Finding the pressure at which the density of Al3GaIn2N6 (P3m1) is 5.35 g/cm³, within 0.03 g/cm³, took several PBE calculations in the unnamed plane-wave code, which I describe below. Runs are possible only at 0, 2.5, 5 and 10 GPa, so that is the set of settings to choose from.

My starting point was 0 GPa, and the result there was 5.12 g/cm³. The value so far was too low, and since pressure raises the density, the next setting had to lie on the side that corrects this. I chose 5 GPa, which gave 5.27 g/cm³. From a linear estimate based on the last two runs, the target should lie near 7.7 GPa, so I went to the nearest available setting, 10 GPa, and got 5.41 g/cm³. No setting reached the target in the end. 5 GPa and 10 GPa are neighbours among the available settings, and 5.35 g/cm³ lies between their results, yet neither result falls within the tolerance. The closer of the two is 10 GPa, with 5.41 g/cm³, and a straight line between them reaches the target at about 7.9 GPa.